Using PBEsol in the unnamed plane-wave code, the volume per atom of MgB2 (P6/mmm) is calculated at several values of the biaxial strain in the (11-20) plane until it comes to 9.34 Å³, within 0.02 Å³. The available settings are -2.4, -1.6, -0.8 and 0 %. Runs at other values are not possible.

A first calculation at 0 % gives 9.47 Å³. Current value: too high. Because stretching a crystal usually gives it more volume, the search moves toward -1.6 %. Result: 9.20 Å³. The linear estimate from the last two runs is about -0.77 %. The nearest setting that can be used is -0.8 %. It gives 9.34 Å³. That is close enough to the target 9.34 Å³, and the search ends after three runs.